The search covers 12 crystals that contain nitrogen. Target: an effective hole mass of 0.43 mₑ, tolerance 0.03 mₑ. Each candidate is calculated separately with WC in SIESTA 5.4.2. The crystal structures were relaxed beforehand with a different method, PBE.

Known band gaps of the candidates, from earlier calculations, are as follows.

```
candidate	structure	band gap (eV)
Sc4GaInN6	Pmmn	0.930
GaAlN2	Pmn2_1	2.785
YSc2In2N5	R3m	1.186
ScGaInN3	Imm2	0.985
Sc5AlN6	P31m	0.668
Al2BAsN4	Pm	1.315
Sc2AlGaIn2N6	Pmm2	1.397
YSc3In2N6	Cm	0.902
Mg2SiSnN4	I-4	2.101
Si2GeN4	P2_1/m	3.449
Ga6P5N	P31m	0.498
Al2GaInN4	Pm	1.620
```

The choice of candidate follows a trend seen in earlier results for crystals that contain nitrogen. There, a larger band gap mostly comes with a larger effective hole mass.

Al2GaInN4 is calculated first. Its effective hole mass is 0.53 mₑ. The last value is too high. Moving to a smaller band gap, the next candidate is Sc2AlGaIn2N6, with 1.397 eV. It gives 0.48 mₑ. By a linear estimate from the last two results, the target lies at a band gap near 1.174 eV. YSc2In2N5, at 1.186 eV, is the closest remaining candidate and gives 0.42 mₑ. The target of 0.43 mₑ is met by this crystal, and the search stops here.